Among 8 crystals of space group Pm, one with an effective electron mass of 0.16 mₑ within 0.01 mₑ is sought. GLLB-SC calculations in GPAW treat one candidate at a time. The geometries were relaxed with r2SCAN prior to these calculations. Earlier calculations give the band gap of each candidate, listed below.

| candidate | band gap (eV) |
|---|---|
| Zn4TeSeS2 | 1.80 |
| Si4GePbN8 | 3.05 |
| ZnCd3Te4 | 1.36 |
| ScAlGa2N4 | 4.47 |
| MgZnCd2Te4 | 1.80 |
| Cd4TeSeS2 | 1.12 |
| Mg2Zn2Cd4Te5Se3 | 1.50 |
| AlInB2N4 | 2.09 |

Within crystals of space group Pm, earlier data link a larger band gap with a larger effective electron mass in most cases. This guides the choice, and the rule is not applied beyond crystals of space group Pm.

The first candidate is Si4GePbN8, with an effective electron mass of 0.56 mₑ. Above target, so a smaller band gap is needed. Cd4TeSeS2, at 1.12 eV, gives 0.12 mₑ. Drawing a straight line through the last two results gives a band gap near 1.30 eV. ZnCd3Te4, with 1.36 eV, is the closest left and gives 0.09 mₑ. ZnCd3Te4 goes against the expected trend and lands further from the target. The band gap alone does not decide, and the search goes on. The next candidate, Zn4TeSeS2, has a larger band gap of 1.80 eV and gives 0.16 mₑ. The value lies within the tolerance, so this crystal is the answer to the search.